At what strain along [100] under uniaxial stress does MnCoNi2 (Pmmm) reach a volume per atom of 11.295 Å³, to within 0.004 Å³? To find out, we run MEAM calculations in LAMMPS at several settings. Only the following settings are available for runs: -1, -0.5, 0, +0.5 and +1 %.

At 0 %, the first calculation comes out at 11.318 Å³.

The result so far is too high. Since stretching a crystal usually gives it more volume, the next run moves to -1 %, which gives 11.274 Å³.

The last two results, joined by a straight line, point to about -0.52 %. Running at the nearest available setting, -0.5 %, gives 11.296 Å³.

Since the value is within the tolerance, the workflow stops at this point.

Every run so far appears in the table below, in the order in which it was made.

| strain (%) | volume per atom (Å³) |
|---|---|
| 0 | 11.318 |
| -1 | 11.274 |
| -0.5 | 11.296 |